**Screening crystals that contain cobalt for a target density**

This brief records a search among 8 crystals that contain cobalt for a density of 9.265 g/cm³ (tolerance 0.200 g/cm³). Each candidate is calculated in turn with GPAW 26.7.0 at the PBEsol level.

Known values of mean atomic mass for the candidates are listed in the following table.

```
candidate   structure  mean atomic mass (u)
MnCoNi2          C2/m                  57.8
Co3InN          Pm-3m                  61.1
CoAgSi2As2        R3m                  62.1
NbCo6W         P4/mmm                  78.8
TiAlCo8Mo2       P3m1                  61.5
TaCo          WC type                 119.9
CoP           WC type                  45.0
CoReGe2          P2_1                  97.6
```

Among crystals that contain cobalt, a higher mean atomic mass has in earlier results mostly gone together with a higher density. The search makes use of this tendency.

1. The search starts with NbCo6W, and the result is 11.470 g/cm³.
2. The value lies above the target. Moving to a lower mean atomic mass, the next choice is MnCoNi2 (mean atomic mass: 57.8 u), with the result 8.919 g/cm³.
3. From the last two results, a straight line indicates a mean atomic mass of roughly 60.6 u. Co3InN, whose mean atomic mass of 61.1 u is nearest among those left, gives 9.256 g/cm³.

Since the value is sufficiently close to the target of 9.265 g/cm³, this is the crystal that was being looked for. The search required three runs.